To find a crystal with a band gap of 3.19 eV within 0.20 eV among 13 crystals that contain sodium, candidates are calculated one after another with LDA in GPAW 26.7.0. Before these calculations, the geometries were relaxed with PBEsol.

Each candidate comes with a known mean atomic mass, listed here.

| candidate | structure | mean atomic mass (u) |
|---|---|---|
| NaLiGa2S4 | I-4 | 37.20 |
| NaNO2 | Imm2 | 17.25 |
| NaVO3 | C2/c | 24.39 |
| NaNO3 | R-3c | 17.00 |
| NaIO2F2 | Cmcm | 36.65 |
| NaF | rock salt | 20.99 |
| Na4TlBrCl4 | R-3m | 51.80 |
| NaLiTa2S6 | R32 | 58.42 |
| NaPb3 | Cu3Au type | 161.15 |
| Na2Ga2Te3Se | Fmm2 | 80.90 |
| NaInCl4 | R-3m | 46.60 |
| Na2S | antifluorite | 26.01 |
| NaMgSb | P4/nmm | 56.35 |

Earlier results for crystals that contain sodium show that those with a higher mean atomic mass mostly have a smaller band gap, and this guides the choice of candidates.

NaLiGa2S4 comes first and gives 2.61 eV. A value that is too low calls for a lower mean atomic mass, so NaVO3, whose mean atomic mass is 24.39 u, is calculated next, giving 3.10 eV. With this result the crystal sought is found, and no further candidates are examined.